### Finding a crystal with a chosen maximum zone-centre phonon frequency without LO shift among crystals with the half-Heusler structure

Our question: which of 14 crystals with the half-Heusler structure has a maximum zone-centre phonon frequency without LO shift of 281.0 cm⁻¹, within 7.0 cm⁻¹? We calculate the maximum zone-centre phonon frequency without LO shift for one candidate at a time, with PET-OMat-S in UPET 0.3.1. Earlier calculations give the volume per atom of each candidate. They are listed below.

| candidate | volume per atom (Å³) |
|---|---|
| HfMoSi | 19.6 |
| LaPtSb | 26.9 |
| MgCuN | 11.3 |
| TiNiGe | 15.1 |
| HfAlAu | 20.7 |
| MgZnSn | 22.5 |
| NbNiSi | 15.2 |
| MgAgN | 14.0 |
| MgAuN | 14.5 |
| BaHF | 20.9 |
| NaZnP | 19.3 |
| NiSiAs | 15.3 |
| AlInSi | 22.8 |
| YPtSn | 24.6 |

For crystals with the half-Heusler structure, past results show a trend. When the volume per atom is larger, the maximum zone-centre phonon frequency without LO shift is mostly lower. We let this guide the search. First up: YPtSn. We get a maximum zone-centre phonon frequency without LO shift of 153.5 cm⁻¹. To bring the value up, the next candidate has a smaller volume per atom: HfAlAu (20.7 Å³). The result is 245.8 cm⁻¹. Fit a straight line to the last two points. The target falls at a volume per atom of roughly 19.2 Å³. We pick NaZnP (19.3 Å³), the nearest one left. We get 278.6 cm⁻¹. This crystal is the one we were looking for.